Looking for the share of In replaced by Pb that puts the density of states near the Fermi level of In2Ru (P4/mmm) at 0.486 states/eV per atom to within 0.020 states/eV per atom, using PBEsol calculations in CP2K 2026.2. The structures used here were relaxed with r2SCAN first. The available settings are limited to 0, 25, 50, 75 and 100 %, and the answer must be sought among these.

At 100 % the first run comes out at 0.977 states/eV per atom. Since the first run already used an extreme setting and its value was too high, the search can only move one way. 75 % is next and gives 0.825 states/eV per atom. Drawing a straight line through the last two points puts the target near 19 %. So next is 25 %: 0.571 states/eV per atom. From a straight line through the two latest results, the target should be near 8 %. At 0 %, the closest option, the result is 0.484 states/eV per atom. That is within the tolerance, so the search stops here after four runs.